This search runs through 11 crystals that contain lutetium, one PBE calculation in VASP at a time, until a Drude plasma energy of 6.04 eV, within 0.20 eV, turns up. Earlier work has calculated the Fermi velocity for all candidates. The table lists them.

<table>
<tr><th>candidate</th><th>structure</th><th>mean Fermi velocity (×10⁵ m/s)</th></tr>
<tr><td>LuNiC2</td><td>Amm2</td><td>3.942</td></tr>
<tr><td>LuAu</td><td>CsCl type</td><td>7.188</td></tr>
<tr><td>LuB2</td><td>P6/mmm</td><td>6.827</td></tr>
<tr><td>LuGa3</td><td>Cu3Au type</td><td>8.024</td></tr>
<tr><td>LuTl3</td><td>Cu3Au type</td><td>6.828</td></tr>
<tr><td>LuInAu2</td><td>Heusler</td><td>9.008</td></tr>
<tr><td>LuPd3</td><td>Cu3Au type</td><td>4.089</td></tr>
<tr><td>LuS</td><td>rock salt</td><td>9.084</td></tr>
<tr><td>LuAg2</td><td>I4/mmm</td><td>6.583</td></tr>
<tr><td>LuCoC2</td><td>Amm2</td><td>2.481</td></tr>
<tr><td>LuFeC2</td><td>Amm2</td><td>2.251</td></tr>
</table>

Among crystals that contain lutetium, a higher Fermi velocity mostly goes with a higher Drude plasma energy, according to earlier results. The search uses this to pick its next candidate.

1. For LuFeC2, the first candidate, the calculation returns 2.82 eV.
2. That is too low, so we pick a crystal with a higher Fermi velocity: LuTl3, with 6.828 ×10⁵ m/s. It gives 6.65 eV.
3. A straight line through the last two results puts the target at a Fermi velocity of about 6.099 ×10⁵ m/s. Of the remaining candidates, LuAg2 comes nearest with 6.583 ×10⁵ m/s, and it gives 4.91 eV.
4. Since the value lies below the target, we choose LuB2 for its higher Fermi velocity, 6.827 ×10⁵ m/s. Its result is 5.75 eV.

Here the trail runs out. To reach 6.04 eV, the crystal should have a Fermi velocity between 6.827 ×10⁵ m/s and 6.828 ×10⁵ m/s, judging by the results so far and the rule that steers the search. None of the remaining candidates lies in that range. The nearest result comes from LuB2, which reaches 5.75 eV.